Calculations with r2SCAN in the unnamed plane-wave code are used to determine the strain along [001] under uniaxial stress at which Nb2O5 (Cmmm) attains a density of 4.590 g/cm³, to within 0.008 g/cm³. Runs are possible at no settings other than -1, 0, +1 and +2 %, so the question can be answered only to within the spacing of this set.

The search opens with a run at +2 %, which gives 4.489 g/cm³. It is known that stretching a crystal usually lowers its density. With the current value too low, this fixes the side on which the search must continue, and the run with +1 % returned 4.527 g/cm³. On a linear estimate based on the last two runs the target lies at roughly -0.7 %. Of the settings available, -1 % comes closest, and there the result is 4.604 g/cm³. Because the target lies between what -1 % and +1 % give, a run at the intermediate setting 0 % follows, with the result 4.565 g/cm³. The search therefore stops here. The target value 4.590 g/cm³ lies between the results for the adjacent settings -1 % and 0 %, but both miss it by more than the tolerance allows. The better of the two is -1 %, with 4.604 g/cm³, while a straight line through both results meets the target at approximately -0.6 %.